What share of As replaced by P brings the maximum zone-centre vibration frequency of Al3Ga2InAs6 (Cm) to 419 cm⁻¹? We accept anything within 1 cm⁻¹ and find it with PBEsol calculations in the unnamed plane-wave code. The settings we can run are 0, 16.7, 66.7, 83.3 and 100 %, and those are the only ones available to us.

We begin at 83.3 %, which gives 423 cm⁻¹. That is too high, and from one run we can't tell which way to go. So we try 16.7 % as well, which gives 417 cm⁻¹. The runs at 16.7 % and 83.3 % bracket the target. At 66.7 %, between them, we get 420 cm⁻¹. This is close enough to 419 cm⁻¹, and we can stop after three runs.

Every run mentioned so far appears in the table below, earliest first.

```
share replaced (%)  max. vibration at Γ (cm⁻¹)
83.3                                       423
16.7                                       417
66.7                                       420
```